Search over share of S replaced by Se for MoS2 (P6_3/mmc): the mean nearest-neighbour distance should come to 2.41 Å within 0.01 Å. Calculations: vdW-DF-C09, SIESTA 5.4.2. Only the settings 0, 25, 50, 75 and 100 % are open for runs.

The first run, at 50 %, gives 2.45 Å. Above target. To find the direction, a second run at 75 %: 2.50 Å.

On a straight line through the last two runs, the target falls at about 30 %. The run at 25 %, closest to that, gives 2.43 Å. From a linear estimate, the target lies at about 11 %. Running the nearest setting, 0 %: 2.41 Å. That lies close enough to the target of 2.41 Å, and the search stops here after four runs.